The ionisation energy of Li4PCl (R-3m) depends on the thickness of a film with (11-20) faces. We look for the thickness of a film with (11-20) faces at which it equals 3.751 eV, within 0.020 eV. All runs use PBE in CP2K. The calculations are limited to the settings 4.2, 6.3, 8.4 and 10.5 Å.

At 6.3 Å, the calculation gives 4.036 eV.

That is too high. A single point does not show the trend. A run at 4.2 Å gives 3.746 eV. This lies within the tolerance, so we are done.